We want to find, among 9 crystals of space group R3m that contain sulfur, a crystal with a volume per atom of 25.2 Å³, allowing 0.2 Å³ either way. The volume per atom is calculated one candidate after another with r2SCAN+rVV10 in VASP.

The table below gives the mean atomic mass of each candidate, which is known in advance.

```
candidate	mean atomic mass (u)
As2Te2S	87.4
SnPb4TeS4	120.3
SnBiSbS4	82.5
CdHgS2	94.3
GeS	52.3
Bi2Te2S	141.0
Sb2Te2S	106.2
GeSb2Te2S2	90.8
BiSbS3	85.4
```

To guide the choice, we use what earlier results for crystals of space group R3m that contain sulfur show, namely that a higher mean atomic mass usually comes with a larger volume per atom.

Beginning with GeSb2Te2S2, we find 27.0 Å³.

This is too high, so we turn to a crystal with a lower mean atomic mass: SnBiSbS4, whose mean atomic mass is 82.5 u. It gives 24.8 Å³.

The straight line through the two latest results meets the target at a mean atomic mass of about 84.0 u. Among the remaining crystals BiSbS3, with 85.4 u, is closest, and its result is 25.2 Å³.

This crystal is therefore the one we were looking for.